### Adjusting the pressure to reach a required band gap of H11C23S2O2F5 (P-1)

The aim is to find the pressure that brings the band gap of H11C23S2O2F5 (P-1) to 2.167 eV, with a tolerance of 0.009 eV. Runs were done with HSE06+D3(BJ) in VASP. All structures were relaxed with rVV10 before these calculations were carried out. It should be kept in mind that calculations are possible at 0, 0.5, 1, 1.5 and 2 GPa and at no other settings.

A first calculation was made at 0 GPa, giving 2.217 eV. The first run was made at an extreme of the available settings, and its result was too high. Only settings on one side therefore remain, so 0.5 GPa was tried next. This gave 2.186 eV.

From a straight line through the two most recent results, the target should be met near 0.81 GPa. The run was made at 1 GPa, the nearest possible setting, giving 2.140 eV. No setting was found that meets the tolerance. The target of 2.167 eV lies between the results for the neighbouring settings 0.5 GPa and 1 GPa, but neither result falls within tolerance. The closest is 0.5 GPa, with 2.186 eV. A straight line between the two results reaches the target at about 0.71 GPa.